Finding the biaxial strain in the plane normal to [001] that gives MgTe (zinc blende) a chosen pressure

Which biaxial strain in the plane normal to [001] gives MgTe (zinc blende) a pressure of 0.48 GPa, within 0.05 GPa? Calculations with PBE, carried out in the unnamed code, settle this. No settings other than -2.5, -1.5, +1.5, +2, +2.5 and +3 % can be run.

The search begins at +3 %, which yields -0.64 GPa.

The value so far is too low. It is known that stretching a crystal lowers the pressure in it. The next run therefore uses +2 %, which gives -0.44 GPa.

Drawing a straight line through the two latest points places the target near -2.60 %. The run is made at -2.5 %, the nearest available setting, and gives 0.64 GPa.

A linear estimate based on the two most recent runs gives about -1.83 %. The nearest setting available is -1.5 %, and the result there is 0.37 GPa.

The settings -2.5 % and -1.5 % are neighbours, and their results enclose the target of 0.48 GPa. Both fall outside the tolerance. Of the two, -1.5 % is closer, with 0.37 GPa. The target would be reached at about -1.91 % on a straight line between them.